## Which of the crystals that contain magnesium reaches a given formation energy

Using PBE in CP2K, we work through 14 crystals that contain magnesium, one at a time, in search of a formation energy of −2.5830 eV/atom within 0.1000 eV/atom.

Earlier calculations give the volume per atom of each candidate, as the following table lists.

```
candidate,structure,volume per atom (Å³)
MgTi2PbO6,I4mm,13.7
MgPb2SeS2,I4/mmm,25.5
Mg2TiSnO6,R3,11.3
Mg4ZnCdO6,P-3m1,10.6
Mg2AgGe,F-43m,19.7
Mg3Te2S,I-4m2,30.9
MgP2O6,P4_2/mnm,8.4
MgTa2O6,P4_2/mnm,11.6
MgHfAs2,I-42d,28.2
MgAuPb8,C222,31.3
Mg3SeS2,I-4m2,24.9
Mg6SiGe2,Immm,22.3
MgHgS2,R3m,25.4
MgCo2O4,spinel,9.9
```

Earlier results for crystals that contain magnesium show that those with a larger volume per atom mostly have a higher formation energy. This guides the choice of candidates.

We begin with MgTa2O6, which gives −2.9573 eV/atom. To bring the result up, we take a crystal with a larger volume per atom, namely MgTi2PbO6 at 13.7 Å³. Its result is −2.5168 eV/atom. The result matches the target within the tolerance, which identifies this crystal as the one sought.